For Mo (bcc), the share of Mo replaced by W is sought that yields a bulk modulus of 272 GPa, with a tolerance of 2 GPa. Answers are obtained from r2SCAN calculations carried out with the unnamed code. In the present work, only the settings 0, 25, 50, 75 and 100 % were accessible to calculation.

At 25 %, the first result is 284 GPa. This value is too high, and since a single run does not indicate the direction of change, a second run is made at 0 %. It gives 272 GPa. With this result inside the tolerance, the search is complete after two runs in total.